**Selection from crystals of space group Ima2 by maximum zone-centre phonon frequency without LO shift**

The maximum zone-centre phonon frequency without LO shift is to be calculated, candidate by candidate, for 11 crystals of space group Ima2 until one matches 156.7 cm⁻¹ within 20.0 cm⁻¹. All runs use SevenNet-0 in SevenNet 0.13.0.

Below, each candidate is given with its volume per atom from prior calculations.

| candidate | volume per atom (Å³) |
|---|---|
| Al3BSbAs3 | 22.08 |
| MgSnTeSe | 29.08 |
| Ca2Sc2O5 | 13.97 |
| CdSnTeSe | 29.75 |
| HgSnTeSe | 29.97 |
| FeSiGe | 13.41 |
| PtSnSeS3 | 23.97 |
| WSnSeS3 | 23.56 |
| GeSnSeS3 | 23.45 |
| FeNiB | 8.85 |
| Al3InSbAs3 | 26.49 |

Among crystals of space group Ima2, previous calculations indicate that those with a larger volume per atom tend to have a lower maximum zone-centre phonon frequency without LO shift. The search uses this trend. First, FeSiGe is calculated, yielding 206.1 cm⁻¹. This is too high, so a crystal with a larger volume per atom follows: Al3BSbAs3, with 22.08 Å³. It gives 568.6 cm⁻¹. Contrary to the expected trend, Al3BSbAs3 moves the result away from the target. The volume per atom is clearly not the whole story. Since the value lies above the target, we choose HgSnTeSe, a crystal with a larger volume per atom (29.97 Å³). It returns 148.7 cm⁻¹. No further candidates need to be examined, since this crystal meets the tolerance.